### Finding the strain along [001] under uniaxial stress that gives ZrHf3O8 (P-42m) a set minimum direct gap

Goal: a minimum direct gap of 4.36 eV ± 0.02 eV for ZrHf3O8 (P-42m), by varying the strain along [001] under uniaxial stress. Calculations: PBEsol, the unnamed code. The search is restricted to the settings -3, -2, -1 and 0 %.

A first run at 0 % yields 4.46 eV.

Since the first run, at an end setting, already gave a value that is too high, only one side is left. Next: −1 %, giving 4.36 eV.

This matches 4.36 eV within the tolerance. The search ends after two runs.